Locating the biaxial strain in the (0001) plane at which InCuSi2O6 (R3) attains a given mean nearest-neighbour distance

A series of PET-MAD-S 1.6+D3(BJ) calculations in UPET was undertaken to establish the biaxial strain in the (0001) plane at which the mean nearest-neighbour distance of InCuSi2O6 (R3) lies within 0.0007 Å of 1.8333 Å. It should be noted that results can be obtained only at -0.5, 0, +0.5 and +1 %.

The initial run was made at 0 % and produced 1.8248 Å. The value obtained so far is too low. Since stretching a crystal usually moves its atoms apart, the next run was made at +1 %, which gives 1.8336 Å. The run at +1 %, with 1.8336 Å, satisfies the target of 1.8333 Å. In total, two runs were made.